Goal: among 12 crystals of space group P6_3/mmc, find one whose elastic constant C33 is 255.5 GPa, allowing 10.0 GPa either way. We run PBEsol in VASP 6.6.1 for one candidate at a time. Here is the mean nearest-neighbour distance of each candidate, taken from earlier calculations.

```
candidate  mean nearest-neighbour distance (Å)
ScOs2                                   2.6813
LaAl3C3                                 2.1317
RbZnBr3                                 2.8161
Zr2HfC                                  2.5170
AlInS3                                  2.4154
SiGe                                    2.3685
Zn4Ga2O7                                1.9568
AlCuO2                                  1.8685
YAgO2                                   2.0899
LaZnPd2                                 2.7232
NaTaO2                                  2.1876
KCuTe                                   2.8820
```

To choose among the candidates, we lean on earlier results for crystals of space group P6_3/mmc. In those, a larger mean nearest-neighbour distance mostly came with a lower elastic constant C33. The first candidate is Zn4Ga2O7, and its elastic constant C33 comes out as 279.5 GPa. Too high, so the next candidate should have a larger mean nearest-neighbour distance. We take LaAl3C3 (2.1317 Å) and get 320.8 GPa. The result for LaAl3C3 went the wrong way, so the mean nearest-neighbour distance alone does not decide it. We continue with the search. To bring the value down, we choose a crystal with a larger mean nearest-neighbour distance, namely SiGe (2.3685 Å). The result is 178.5 GPa. A linear estimate based on the last two results lands at a mean nearest-neighbour distance of about 2.2404 Å. The nearest remaining candidate, NaTaO2 (2.1876 Å), gives 260.5 GPa. This is close enough to the target of 255.5 GPa, so the search ends with this crystal after four runs.